We search 10 crystals that contain sulfur for an effective hole mass of 0.401 mₑ within 0.040 mₑ, computing one candidate at a time with r2SCAN in GPAW. The table below lists the band gap of each candidate, taken from earlier calculations.

```
candidate	band gap (eV)
LaNbS4 (C2/c)	0.8
FeS2 (Pnnm)	1.3
Zn5HgTe3S3 (P3m1)	0.5
Tl3AsSe2S (Cm)	0.9
MgCd5Se3S3 (P3m1)	1.4
Zn5Se2S3 (Cm)	2.3
Sc2PbB2S7 (R32)	2.5
ZnBe5Cd3Hg3S12 (P31m)	1.2
K2S3 (Cmc2_1)	1.6
Pb4Te2SeS (Pmm2)	0.7
```

Past results for crystals that contain sulfur guide the search. In these crystals a larger band gap mostly means a larger effective hole mass.

The search begins with Sc2PbB2S7. The calculation yields an effective hole mass of 1.387 mₑ. The value is too high. Next is K2S3, whose band gap of 1.6 eV is smaller, and the result is 2.806 mₑ. Contrary to the rule, K2S3 moves away from the target. So the band gap is only part of the picture, and the search goes on. Since the value exceeds the target, Zn5HgTe3S3 comes next, with a smaller band gap of 0.5 eV. It gives 0.283 mₑ. A linear estimate from the last two results points to a band gap near 0.6 eV. The closest remaining candidate is Pb4Te2SeS (0.7 eV), which yields 0.120 mₑ. The result for Pb4Te2SeS moves away from the target, against the rule of thumb, so the band gap is not all that counts. The search continues. To raise the value, you take Tl3AsSe2S, with a larger band gap (0.9 eV), and obtain 0.423 mₑ. That matches the target of 0.401 mₑ, and the search ends after five runs.